Calculations with r2SCAN in the unnamed code are used to find at which share of Al replaced by Ga the lattice parameter c of SrAlSiH (P3m1) comes to 4.9722 Å, within 0.0006 Å. Runs are possible only at 0, 25, 50, 75 and 100 %.

A first calculation at 100 % yields 4.9853 Å. The starting setting was at the edge of the range, and its value is too high. So the search can only move one way. Next is 50 %, with a result of 4.9756 Å.

From a straight line through the last two points, the target lies at about 32 %. The run at 25 % gives 4.9723 Å. This lies within the tolerance. The search stops here, after three runs.